Goal: find the pressure at which the minimum direct gap of HfZn2SnO6 (R3) reaches 3.73 eV, within 0.02 eV. We run r2SCAN+rVV10 calculations in VASP. We take structures that were relaxed beforehand with PBEsol, not with the method of these calculations. We can run the calculations only at 0, 4, 8 and 16 GPa.

Starting point 0 GPa. Result: 3.33 eV. Since the first run already uses an extreme setting and its value is too low, the search can only move one way. 8 GPa is next and gives 3.56 eV. From the last two runs a straight line gives roughly 13.9 GPa. We take 16 GPa as the nearest setting. Result: 3.73 eV. That is within the tolerance. The search takes three runs in total.